**Finding the biaxial strain in the (10-10) plane at which MgZn3O4 (P3m1) reaches a set volume per atom**

The volume per atom of MgZn3O4 (P3m1) should reach 11.807 Å³ within 0.008 Å³. The biaxial strain in the (10-10) plane is varied to find the point. Method: PBEsol, program: VASP. The choice is limited to -1.5, -1, -0.5 and 0 %. Runs at other settings are not possible.

Run 1, at 0 %: 11.863 Å³. The result is too high. From physics, stretching a crystal usually gives it more volume. That points to −1 % as the next setting. −1 % gives 11.755 Å³. The last two points on a straight line give about −0.52 % for the target. The run goes to −0.5 %, the nearest option, and gives 11.809 Å³. The target was 11.807 Å³. This result is within the tolerance. No further runs are needed.